On the choice of pressure that gives BaAlGeH (P3m1) a desired volume per atom

We ask what pressure brings the volume per atom of BaAlGeH (P3m1) to 18.2 Å³, allowing a deviation of 0.1 Å³. The answer is sought through calculations with PBEsol in Quantum ESPRESSO. It should be kept in mind that the available settings are restricted to 0, 2, 4 and 8 GPa, and no calculation can be performed between or beyond them.

At 4 GPa, the starting point, the result is 19.3 Å³. It is known that pressure lowers the volume per atom. With the current value too high, this fixes the side on which the search must continue, and the run with 8 GPa returned 18.2 Å³. With this value inside the tolerance, the search comes to an end.